At what biaxial strain in the (001) plane does TiO2 (I4_1/amd) have a density of 3.74 g/cm³, within 0.01 g/cm³? PBE runs in SIESTA are used to find out. Runs are possible only at -3, -1.5, 0, +1.5 and +3 %.

The first run, at 0 %, gives 3.77 g/cm³. So far the result is too high, and stretching a crystal usually lowers its density. That points to +3 %, which gives 3.71 g/cm³. A straight line through the last two runs reaches the target near +1.5 %. The nearest available setting is +1.5 %, which gives 3.74 g/cm³. Close enough to 3.74 g/cm³. The search stops after three runs.